## How the pressure sets the density of CdPbS2 (P4/mmm)

Using VASP with PBE, we search for the pressure at which the density of CdPbS2 (P4/mmm) comes to 7.2 g/cm³ within 0.1 g/cm³. The calculations are limited to a fixed set of settings, namely 0, 1.5, 3 and 6 GPa.

Our first run is at 0 GPa and gives 6.6 g/cm³. It is well established that pressure raises the density. With the current value too low, the sensible next choice is 1.5 GPa, and it yields 6.8 g/cm³. Going the right way, but not yet far enough, we take the next run at 3 GPa and obtain 6.9 g/cm³. From a linear estimate based on the last two runs, the target lies at about 7.5 GPa. Running at 6 GPa, the nearest available setting, yields 7.2 g/cm³. That is within the tolerance, so the search stops here.